### Setting the density of Ba4Nb2O9 (P6_3/m) by biaxial strain in the (0001) plane

Target: a density of 5.42 g/cm³ for Ba4Nb2O9 (P6_3/m), within 0.01 g/cm³. Setting: biaxial strain in the (0001) plane. Method: PET-MAD-S 1.6 in UPET 0.3.1. The available settings are limited to 0, +0.8, +1.6 and +2.4 %.

Run one is at +0.8 % and comes out at 5.46 g/cm³.

The value so far is too high. Since stretching a crystal usually lowers its density, the next run uses +2.4 %, which gives 5.39 g/cm³.

A straight line through the last two runs reaches the target at about +1.71 %. The nearest available setting is +1.6 %, which gives 5.42 g/cm³.

This is close enough to 5.42 g/cm³, and the search ends.